Which of 12 films that contain silicon has an ionisation energy of 5.6 eV, within 0.1 eV? To find out, I calculated the ionisation energy of the candidates one at a time with revPBE in GPAW 26.7.0. Before these calculations, the structures were relaxed with PBE. The following table gives the band gap of the candidates, taken from earlier calculations.

| candidate | crystal structure | film | band gap (eV) |
|---|---|---|---|
| TiPtSi(110) | half-Heusler | 10.4 Å | 0.160 |
| Si4GeSn(100) | Imm2 | 8.1 Å, H-capped | 0.975 |
| Si2GeSn3(010) | Imm2 | 6.5 Å, H-capped | 0.457 |
| SiO2(110) | C222_1 | 4.4 Å | 5.890 |
| SiGeSn2(110) | C2/m | 18.3 Å, H-capped | 0.389 |
| MgSiO3(001) | C2/c | 7.4 Å | 2.599 |
| TiSiC2(11-20) | P3m1 | 8.0 Å | 0.798 |
| MgSiN2(100) | Pna2_1 | 13.3 Å | 2.260 |
| Si3GeSn2C4(11-20) | P3m1 | 3.4 Å | 0.871 |
| SiGeO4(100) | P-42_1m | 8.7 Å | 2.842 |
| Si3N4(0001) | P6_3/m | 4.4 Å | 1.240 |
| TiSiO4(010) | Cmmm | 12.7 Å | 1.194 |

Earlier results for films that contain silicon show that those with a larger band gap mostly have a higher ionisation energy. I used this to guide the choice of candidates. The first candidate was Si3GeSn2C4(11-20), for which the ionisation energy came out as 4.5 eV. To bring the value up, the next crystal needed a larger band gap. I took MgSiN2(100), with 2.260 eV, and the result was 4.6 eV. The result being too low, the next candidate was MgSiO3(001), which has a larger band gap (2.599 eV). It gave 5.7 eV. This crystal is therefore the one sought, found after three runs.